Target: a maximum zone-centre phonon frequency without LO shift of 164.4 cm⁻¹, within 20.0 cm⁻¹, among 13 crystals that contain iron. Candidates are computed one by one using MACE-MPA-0 in MACE.

The mean atomic mass is already known for all candidates:

<table>
<tr><th>candidate</th><th>structure</th><th>mean atomic mass (u)</th></tr>
<tr><td>Fe2Ni9Pt</td><td>P4/mmm</td><td>69.58</td></tr>
<tr><td>MnFe2</td><td>P-3m1</td><td>55.54</td></tr>
<tr><td>Fe4B3</td><td>C2/c</td><td>36.54</td></tr>
<tr><td>Ta2FeRu</td><td>P4/mmm</td><td>129.70</td></tr>
<tr><td>TiFeNi3Pt3</td><td>P-4m2</td><td>108.13</td></tr>
<tr><td>Fe5CoNiPt</td><td>P4/mmm</td><td>73.99</td></tr>
<tr><td>MnFe2Pt9</td><td>P4/mmm</td><td>160.20</td></tr>
<tr><td>Fe2Pd</td><td>I4/mmm</td><td>72.70</td></tr>
<tr><td>Mn3GaFe3Ge</td><td>P4mm</td><td>59.34</td></tr>
<tr><td>FeCoW2O8</td><td>P2</td><td>50.87</td></tr>
<tr><td>FeNi2Pt</td><td>P2/m</td><td>92.08</td></tr>
<tr><td>Fe4Co3Ni</td><td>Cmmm</td><td>57.36</td></tr>
<tr><td>ZnFeCo2Ni4</td><td>Pmm2</td><td>59.23</td></tr>
</table>

Earlier results show that, for crystals that contain iron, the maximum zone-centre phonon frequency without LO shift is mostly lower when the mean atomic mass is higher. This guides which candidate comes next.

For Fe4Co3Ni, the first candidate, the result is 259.4 cm⁻¹. Too high. Next is Fe5CoNiPt, with the higher mean atomic mass of 73.99 u, giving 230.9 cm⁻¹. By a straight line through the last two results, the target lies at a mean atomic mass of about 112.79 u. The closest remaining crystal, TiFeNi3Pt3 (108.13 u), gives 236.6 cm⁻¹. The result for TiFeNi3Pt3 went against the expected trend, so factors besides the mean atomic mass matter. The search goes on. Since the value is too high, we pick Ta2FeRu with its higher mean atomic mass (129.70 u) and obtain 173.7 cm⁻¹. The target, 164.4 cm⁻¹, is met within tolerance, so the search ends with this crystal after four runs.